# Debye temperature of BaO (rock salt) as a function of share of O replaced by Se

Target: a Debye temperature of 213 K for BaO (rock salt), within 4 K. Variable: share of O replaced by Se. Method: PBEsol in VASP 6.6.1. The calculations can be done at 0, 25, 75 and 100 % and at no other setting.

The first run is at 0 %. It gives 300 K. The first run used a setting at one end of the range. Its result was too high. Only settings on one side remain. The next run uses 25 % and gives 272 K. The last two runs define a straight line. It hits the target near 78 %. The run at 75 %, the nearest setting, gives 228 K. A straight line through the last two runs reaches the target at about 92 %. The nearest available setting is 100 %. It gives 213 K. That meets the tolerance, and the search stops after four runs.